The question here is which share of O replaced by Ge brings the distance to the site's neighbours of Ta2O5 (Pmmn) to 2.639 Å within 0.040 Å, and we address it with r2SCAN in the unnamed code. Because the runs could be performed only at 0, 2.5, 5 and 10 %, the search for the wanted value is restricted to these settings.

The search opens with a run at 5 %, which gives 2.434 Å.

The result lies below the target, and with only one run the direction is unknown, so a second run follows at 10 %, giving 2.635 Å. The result falls within the tolerance, which ends the search after two runs.